At which biaxial strain in its plane does VWS4 (single layer) have a maximum zone-centre phonon frequency without LO shift of 402 cm⁻¹? A deviation of up to 1 cm⁻¹ is accepted. The search uses r2SCAN calculations run in the unnamed code. Calculations can be performed at 0, +0.8, +1.6 and +2.4 % and at no other setting.

A first run at 0 % gives 426 cm⁻¹.

Step one took the extreme setting. The value came out too high. This leaves settings on a single side. +1.6 % is chosen next. The result is 408 cm⁻¹.

A straight line through the last two runs reaches the target at about +2.13 %. The nearest available setting is +2.4 %. It gives 402 cm⁻¹.

The tolerance is met. The search concludes with three runs in total.